For MgSnO2 (P2_1/m), we look for the strain along [010] under uniaxial stress at which the volume per atom equals 16.498 Å³ to within 0.010 Å³. Each run uses MACE-MPA-0 in MACE 0.3.16. Calculations can be done at -1, -0.5, 0, +0.5 and +1 % only, which sets the resolution of the answer.

A first run at 0 % yields 16.590 Å³. So far the result is too high. It is known that stretching a crystal usually gives it more volume. This points to -1 % as the next setting, which yields 16.467 Å³. Since the target falls between the values at -1 % and 0 %, the next run is at -0.5 %. The result is 16.527 Å³. Neither -1 % nor -0.5 % meets the tolerance, although the target of 16.498 Å³ lies between their results and the two settings are neighbours. The closest result is 16.527 Å³, from -0.5 %. Drawing a straight line between both results gives about -0.74 % for the target.